This exercise looks for a mean nearest-neighbour distance of 2.64 Å, within 0.01 Å, among 10 crystals of space group I4/mmm that contain tungsten. Candidates are run one after the other with HSE06 in the unnamed code.

Each candidate's mean atomic mass is already available. The table lists it.

```
candidate,mean atomic mass (u)
TaW5Mo2,161.5
Ru8W,110.3
W3Si4,94.8
Nb2W,123.2
TaNb2W5,160.7
W2Mo3,131.1
WGe2,109.7
Pt2W,191.3
Ti2TaW5,149.5
Ni8W,72.6
```

Within crystals of space group I4/mmm that contain tungsten, earlier results show that the mean nearest-neighbour distance is mostly larger when the mean atomic mass is higher. Candidates are chosen with this in mind.

First we calculate TaW5Mo2: the mean nearest-neighbour distance is 2.74 Å.

Since the value is above the target, the next choice is Nb2W, whose mean atomic mass is lower at 123.2 u. The result is 2.78 Å.

Nb2W went the wrong way relative to the target. The mean atomic mass does not tell the whole story, so the search continues. We need a lower value and therefore a lower mean atomic mass. The next candidate, Ni8W (72.6 u), yields 2.47 Å.

The last two results, joined by a straight line, point to a mean atomic mass near 100.3 u. Running W3Si4, whose mean atomic mass of 94.8 u is the nearest among those left, gives 2.57 Å.

A straight line through the last two results puts the target at a mean atomic mass of about 110.3 u. Of those left, Ru8W comes nearest (110.3 u), and it gives 2.65 Å.

This crystal meets the target of 2.64 Å, and the search stops here.